For Ru (hcp), the pressure that gives a Fermi velocity of 7.017 ×10⁵ m/s, within 0.010 ×10⁵ m/s, is sought with WC calculations in FLEUR MaX-R8.1. The geometries come from an earlier relaxation with PBEsol. Only the settings 0, 3, 6 and 9 GPa are available for runs.

The search starts at 3 GPa and gets 7.091 ×10⁵ m/s. Too high so far. With a single run the direction is unknown, so 0 GPa is tried next: 7.013 ×10⁵ m/s. The result lies within tolerance, and the search is complete after two runs. By interpolation, about 0.15 GPa would give exactly 7.017 ×10⁵ m/s.